Using VASP 6.6.1 with LDA, we determine the share of Te replaced by Se at which the longitudinal speed of sound of CdTe (zinc blende) comes to 3.564 km/s, allowing a tolerance of 0.020 km/s. Runs are limited to 0, 25, 50, 75 and 100 %, and no intermediate settings are available.

The first run, at 100 %, gives 3.717 km/s.

A value that is too high at the outermost setting leaves only one direction for the search. The next run therefore used 50 %, and the value obtained was 3.479 km/s.

Drawing a straight line through the two most recent points gives about 68 % for the target. The closest setting we can use is 75 %, and it yields 3.571 km/s.

This meets the target: at 75 % the value is 3.571 km/s, after three runs in total.

The table below gives the complete set of runs described here, in chronological order.

```
share replaced (%)	longitudinal speed of sound (km/s)
100	3.717
50	3.479
75	3.571
```